### Crystals that contain arsenic: search for a set elastic constant C33

The target was an elastic constant C33 of 84.70 GPa, within 7.00 GPa, among 15 crystals that contain arsenic. Each candidate was calculated separately with PBEsol in VASP 6.6.1.

The volume per atom of each candidate was known from earlier calculations and is listed in the table below.

| candidate | structure | volume per atom (Å³) |
|---|---|---|
| Al3Bi2As | P3m1 | 28.753 |
| Al4AsP3 | P-4m2 | 21.056 |
| NbAsO5 | P4/nmm | 12.986 |
| NaMgAs | P4/nmm | 22.718 |
| CaBiAsO6 | P312 | 13.168 |
| Li2CuAs | P6_3/mmc | 14.577 |
| AlIn2Sb2As | P3m1 | 30.596 |
| B2SbAs | R3m | 15.793 |
| Al3SbAs2 | I-4m2 | 24.947 |
| GaB2As2P | P3m1 | 15.575 |
| Ga2InAs3 | I-4m2 | 24.480 |
| AlGaIn3As5 | R3m | 26.015 |
| BSi2As | I-42d | 16.159 |
| InCdAsTe | R3m | 31.090 |
| Ga3As2N | P3m1 | 18.759 |

Among crystals that contain arsenic, a larger volume per atom had mostly gone with a lower elastic constant C33 in earlier results, and the candidates were chosen accordingly. BSi2As was calculated first and gave 190.93 GPa. The value lay above the target. AlGaIn3As5, with a larger volume per atom of 26.015 Å³, was calculated next and gave 116.90 GPa. From the last two results, a straight line gave a volume per atom of roughly 30.302 Å³ for the target. AlIn2Sb2As, with 30.596 Å³, was nearest among those left and gave 93.43 GPa. A result that high called for a larger volume per atom. The next candidate, InCdAsTe, with a volume per atom of 31.090 Å³, gave 85.97 GPa. InCdAsTe gave 85.97 GPa, which met the target of 84.70 GPa, and the search ended after four runs.